# Finding the pressure that gives MgZn2O3 (P6_3mc) the wanted mean nearest-neighbour distance

We want to know at what pressure the mean nearest-neighbour distance of MgZn2O3 (P6_3mc) comes to 1.9464 Å, give or take 0.0020 Å. To find out, we run r2SCAN in VASP. You can pick from 0, 3, 6 and 12 GPa, and no other settings are possible for the runs.

At 0 GPa, our first calculation gives 1.9723 Å. A value that is too high has to be corrected, and because pressure usually brings the atoms closer together, the correction means going to 6 GPa. That run gives 1.9464 Å. That is close enough to 1.9464 Å, and the search ends after two runs.